Here we search for the biaxial strain in the (110) plane that brings the mean nearest-neighbour distance of ZnCu (CsCl type) to 2.470 Å, to within 0.005 Å. Each trial is a calculation with r2SCAN in VASP 6.6.1. Only -3.6, -2.4, -1.2 and 0 % are available as settings for the runs, and any answer must be chosen from among them.

At -1.2 %, the starting point of the search, the result is 2.501 Å. Since the result so far is too high and since stretching a crystal usually moves its atoms apart, the sensible next step is -3.6 %. Running it gives 2.440 Å.

Using a straight line through the last two points, we estimate that the target lies at about -2.4 %. The run at -2.4 %, the nearest available setting, yields 2.471 Å. This is close enough to 2.470 Å to count as a match, so no further runs are needed. In total we made three runs.

All the runs from this walk-through are gathered in the next table, listed from first to last.

| strain (%) | mean nearest-neighbour distance (Å) |
|---|---|
| -1.2 | 2.501 |
| -3.6 | 2.440 |
| -2.4 | 2.471 |